The task is to find the share of Si replaced by Bi at which the lattice parameter a of Co3RuSi4 (R3) reaches 6.98 Å, within 0.03 Å. Calculations with PET-OMat-S in UPET answer it. Only 0, 6.25, 12.5 and 25 % can be used. Other settings are not available for runs.

First run: at 0 %, the value is 6.38 Å. The first run used the setting at one end of the range. Its value was too low. Only settings on one side remain. The next run uses 12.5 %. It gives 6.57 Å. The target is still ahead in the same direction. The next setting is 25 %. It yields 7.00 Å. That is close enough to 6.98 Å. No further runs are needed.

This table repeats each run described above. The rows keep the original order.

| share replaced (%) | a (Å) |
|---|---|
| 0 | 6.38 |
| 12.5 | 6.57 |
| 25 | 7.00 |